For HgI2 (P4_2/nmc), the biaxial strain in the (001) plane is sought at which a mean nearest-neighbour distance of 2.8477 Å is obtained, with a tolerance of 0.0008 Å. All runs were carried out with PBE+D3(BJ) in VASP 6.6.1. The set of settings for which runs are possible is limited to -2.4, -1.2, 0, +1.2 and +2.4 %.

A first run at -1.2 % gives 2.8343 Å. The last value was found to be too low. This points to the side of 0 %, because stretching a crystal usually moves its atoms apart, and a value of 2.8384 Å was obtained with that setting. A straight line through the last two results reaches the target at about +2.7 %. The nearest available setting, +2.4 %, gives 2.8472 Å. This is within the tolerance of the target, 2.8477 Å, and the search was ended after three runs.